# Finding a crystal with a target longitudinal speed of sound among crystals that contain silver

I ask which of 11 crystals that contain silver has a longitudinal speed of sound of 3.41 km/s, within 0.07 km/s, and calculate the longitudinal speed of sound one candidate at a time with PET-OMat-S in UPET 0.3.1. I use the known mean atomic mass of the candidates, given below, to guide the search.

| candidate | mean atomic mass (u) |
|---|---|
| NbCo2Ag (Pm-3m) | 79.66 |
| TiAgPt2 (P-6m2) | 136.47 |
| AgAu7 (Fm-3m) | 185.83 |
| InAgSe2 (Amm2) | 95.16 |
| Cu3AgP4Se4 (Pm) | 61.52 |
| NiAgSb2 (P-3m1) | 102.52 |
| Mn2GaAgSe4 (I-42m) | 75.42 |
| Ti2Al3Ag3 (Pm) | 62.54 |
| Ag3Au2Pt (C2) | 152.10 |
| CaAg3Pt2 (P6/mmm) | 125.64 |
| MgAg2 (cubic Laves) | 80.02 |

Since earlier results for crystals that contain silver mostly pair a higher mean atomic mass with a lower longitudinal speed of sound, I use the mean atomic mass to pick which candidate to try. I begin with Ti2Al3Ag3 and find a longitudinal speed of sound of 5.06 km/s. Too high. A crystal with a higher mean atomic mass comes next, namely Ag3Au2Pt at 152.10 u, which gives 3.37 km/s. This crystal matches the target of 3.41 km/s within the tolerance, so it is the one I was looking for. The search took two runs.